### Search for the biaxial strain in the (001) plane at which Al2S3 (Cc) reaches a given band gap

The search looks for the biaxial strain in the (001) plane that brings the band gap of Al2S3 (Cc) to 2.704 eV within 0.010 eV, using PBEsol calculations in VASP 6.6.1. Calculations can be run at -4.5, -3, -1.5 and 0 % and at no other settings.

The search starts at 0 % with a result of 2.788 eV.

Result of the first run, at the edge of the range: too high. The search therefore moves to the only side left and runs −1.5 %, obtaining 2.706 eV.

This is within the tolerance, so the search ends.